Screening crystals of space group P3m1 by their volume per atom

Which of these 13 crystals of space group P3m1 has a volume per atom of 37.0 Å³, within 0.8 Å³? The volume per atom is calculated for one candidate at a time with PW91 in SIESTA 5.4.2.

For guidance, here is the known mean atomic mass of each candidate.

```
candidate  mean atomic mass (u)
AlBN2                      16.5
WSiC2                      59.0
AlGaAsN                    46.4
Si2SnPb5                  151.4
Al2GaP3                    36.1
Cd6SeS5                    76.1
AlInB2N4                   27.4
HfMoN                      96.1
Hg6SeS5                   120.2
MgCd2Se3                   81.0
Mg3TeSeS                   51.9
Zn6SeS5                    52.6
Mg3ZnS4                    33.3
```

The choice is guided by earlier results for crystals of space group P3m1. There, crystals with a higher mean atomic mass mostly had a larger volume per atom.

Candidate one is Mg3ZnS4, which gives 22.6 Å³.

That is below the target. A crystal with a higher mean atomic mass should help, so HfMoN (96.1 u) is next, giving 13.9 Å³.

This time the mean atomic mass misled, and the result for HfMoN moved away from the target. The search goes on. Since the result is too low, we turn to Si2SnPb5, which has a higher mean atomic mass (151.4 u). It gives 36.8 Å³.

That fits the target of 37.0 Å³. The crystal is found after three runs.